We want to find, among 12 crystals that contain oxygen, one with a mean nearest-neighbour distance of 1.383 Å give or take 0.030 Å. Each candidate is calculated in turn using MACE with MACE-MPA-0.

The following table gives the mean atomic mass of each candidate, known before the search starts.

```
candidate           mean atomic mass (u)
AlGaB2O6 (R-3)                     21.43
BaSr3O4 (Pm-3m)                    58.02
Na2TeO3 (P-3)                      36.93
MnFeC2O6 (R-3)                     23.08
Rb3Cr2AgO8 (P-3m1)                 42.59
AlInCdO4 (R3m)                     45.46
ScIn3O6 (Pc)                       48.54
Ba2ScSbO6 (P4/mmm)                 53.74
MgZn4CoO6 (P3m1)                   36.73
MnFeS2O8 (C2/m)                    25.24
CrHO2 (Pnma)                       21.25
Mg2ZnGeO4 (Amm2)                   31.33
```

In earlier results for crystals that contain oxygen, the mean nearest-neighbour distance was mostly larger where the mean atomic mass was higher. We use that to pick the next candidate.

We start with Rb3Cr2AgO8, which gives 2.001 Å. The result is above the target. Next is CrHO2, whose mean atomic mass is lower at 21.25 u, and it comes out at 1.393 Å. This is the crystal we were looking for, and the search ends here.